## Selecting from crystals of space group P2_1 that contain oxygen by their band gaps

Which of 13 crystals of space group P2_1 that contain oxygen has a band gap of 6.270 eV, within 0.200 eV? To find out, the band gap is calculated with r2SCAN in VASP 6.6.1 for one candidate at a time. For the structures themselves, a prior relaxation with PBEsol was used.

The following table gives the mean atomic mass, known already, for all candidates.

| candidate | mean atomic mass (u) |
|---|---|
| HfVO4 | 48.90 |
| Ba2SiGeO6 | 47.14 |
| WMoO6 | 46.97 |
| AlNO4 | 17.50 |
| AlPO4 | 20.33 |
| ScTaO4 | 48.32 |
| NaCaSiHO4 | 19.52 |
| HfNbO4 | 55.90 |
| YTaO4 | 55.64 |
| ZrHfO4 | 55.62 |
| YNbO4 | 40.97 |
| CaLiSiHO4 | 17.51 |
| LuNbO4 | 55.31 |

Previous results for crystals of space group P2_1 that contain oxygen indicate that a higher mean atomic mass mostly comes with a smaller band gap. Candidates are chosen with this in mind. The search starts with HfVO4. Its band gap is 0.203 eV. Since the value falls short of the target, the search moves to AlNO4, whose mean atomic mass of 17.50 u is lower. Its result is 6.162 eV. The crystal sought is therefore this one, found within the tolerance of the target after two runs.